**Pressure required for a given mean nearest-neighbour distance of HfSi3GeSnN8 (Pm)**

The question is which pressure brings the mean nearest-neighbour distance of HfSi3GeSnN8 (Pm) to 1.805 Å, within 0.001 Å. It is answered by PBE calculations carried out with VASP. Runs are available at 0, 1.5, 3, 4.5 and 6 GPa and at no intermediate or further settings.

The run at 0 GPa is the first and gives 1.809 Å.

The result so far is too high. Since pressure usually brings the atoms closer together, the next run used 1.5 GPa, which gave 1.805 Å. Since this is close enough to 1.805 Å, the search is complete.